Among 10 crystals that contain sulfur, one with a mean nearest-neighbour distance of 2.55 Å within 0.01 Å is sought. The calculations use r2SCAN+D3(BJ) in the unnamed code, one candidate at a time. Each candidate comes with a known mean atomic mass, listed here.

```
candidate,structure,mean atomic mass (u)
Cu2SO4,Fddd,32
Ga4Se3S,Cm,68
WMo3S8,Imm2,61
MoSeS,R3m,69
SiSeS,P3m1,46
ReW2MoS8,P3m1,76
ZrHfS4,C2/m,66
VMo3S8,Imm2,50
WMoSe2S2,P-6m2,84
Pt4Te5S3,P3m1,126
```

In earlier results for crystals that contain sulfur, mean atomic mass and mean nearest-neighbour distance mostly rise together: a higher mean atomic mass goes with a larger mean nearest-neighbour distance. This guides the choice.

1. Starting with Cu2SO4, the calculation gives 1.60 Å.
2. Since the result is too low, Pt4Te5S3 is chosen next for its higher mean atomic mass of 126 u, and it gives 2.55 Å.

This crystal is the one that was looked for, and the search ends here.